Tuning the in-plane stress of YNbO4 (P2/c) by biaxial strain in the (010) plane

The goal is an in-plane stress of 2.0 GPa for YNbO4 (P2/c), within 0.5 GPa. The setting varied is the biaxial strain in the (010) plane. Calculations use PBE in Quantum ESPRESSO. Calculations are restricted to the settings -1.5, -0.75, +0.75 and +1.5 %.

Run one uses -1.5 %. It yields -4.9 GPa.

The current value is too low. It is known that more stretching needs more tensile stress. The search therefore moves to -0.75 %, which gives -2.4 GPa.

The last two results define a straight line. This line meets the target at about +0.57 %. The next run uses the nearest setting, +0.75 %, and gives 2.2 GPa.

The result is close enough to the target. The search finishes after three runs.